**Finding the biaxial strain in the (0001) plane that gives ZnS (wurtzite) a chosen volume per atom**

For ZnS (wurtzite), what biaxial strain in the (0001) plane gives a volume per atom of 20.023 Å³ within 0.030 Å³? Calculations with r2SCAN, done in VASP, will tell us. Only a fixed set of settings is available for the runs, namely 0, +0.75, +1.5 and +2.25 %.

The first run, at 0 %, gives 19.570 Å³. The result so far is too low. Since stretching a crystal usually gives it more volume, the next setting should lie on the side that corrects this, so we ran +0.75 %, which gave 19.790 Å³. A straight line through the last two runs reaches the target at about +1.54 %. The nearest available setting is +1.5 %, which gives 20.005 Å³. That is close enough to the target of 20.023 Å³, and no further runs were needed. In total the search took three runs.

The table below lists every run described above, in the order in which it was made.

| strain (%) | volume per atom (Å³) |
|---|---|
| 0 | 19.570 |
| 0.75 | 19.790 |
| 1.5 | 20.005 |